Target: a band gap of 1.847 eV within 0.100 eV. Candidates: 10 crystals of four elements. Calculations: mBJ, VASP 6.6.1, one at a time. Before these calculations, the structures had been relaxed with r2SCAN. The mean atomic mass of each candidate is already known:

```
candidate           mean atomic mass (u)
Zn2CdHg2S5 (Imm2)                   80.5
Zr2SiGeO8 (Pmmm)                    34.3
NaLiBi2O6 (R32)                     54.4
ZrTiPb2O6 (Fm-3m)                   64.9
BaGeH2O4 (I-42d)                    34.5
GaInTl2Se4 (I-42m)                 113.6
AlGa2InO6 (Cm)                      37.7
AlGa2Ag3O6 (C2/m)                   48.8
HfTiSi2O8 (Pmmm)                    34.2
Sr2ZrSnO6 (P4/mbm)                  48.1
```

Earlier results for crystals of four elements show that those with a higher mean atomic mass mostly have a smaller band gap. This guides the choice among the candidates. First, AlGa2InO6. Result: 4.034 eV. Too high, so a crystal with a higher mean atomic mass is next: ZrTiPb2O6, with mean atomic mass 64.9 u. It gives 3.107 eV. Above the target, so the choice moves to a higher mean atomic mass. Zn2CdHg2S5 (80.5 u) gives 1.856 eV. This crystal is the one sought, and the search ends.